# Adjusting the strain along [110] under uniaxial stress to give Ba2HfTiO6 (P4/mmm) a chosen density

For Ba2HfTiO6 (P4/mmm), the task is to find the strain along [110] under uniaxial stress at which the density comes to 7.350 g/cm³, give or take 0.005 g/cm³. The runs were done with PBEsol in VASP. Since the calculations can only be done at 0, +0.8, +1.6 and +2.4 %, the question really comes down to which of these settings gets closest.

A first run at +2.4 % gives 7.256 g/cm³. The current result is too low, and stretching a crystal usually lowers its density. Putting those two together, the next setting to try was +0.8 %. It gave 7.320 g/cm³.

A straight line through the last two runs reaches the target at about +0.05 %. The nearest setting available is 0 %, which gives 7.352 g/cm³. Since this is within the tolerance, the search is finished, with three runs in total.